**Finding the pressure at which Lu2TlAg (Heusler) reaches a target density**

Here the pressure is varied until the density of Lu2TlAg (Heusler) comes to 12.545 g/cm³, allowing 0.040 g/cm³ either way. Each run is a PBEsol calculation in GPAW 26.7.0. Of all the settings one might want, only 0, 1.5, 3, 4.5 and 6 GPa can actually be computed.

At 0 GPa the result is 11.912 g/cm³. The value so far is too low. Since pressure raises the density, the next setting to try is 1.5 GPa, which gives 12.133 g/cm³. A linear estimate based on the last two runs suggests 4.3 GPa. The closest setting is 4.5 GPa, and the calculation there gives 12.536 g/cm³. This result is close enough to 12.545 g/cm³, and the search ends after three runs.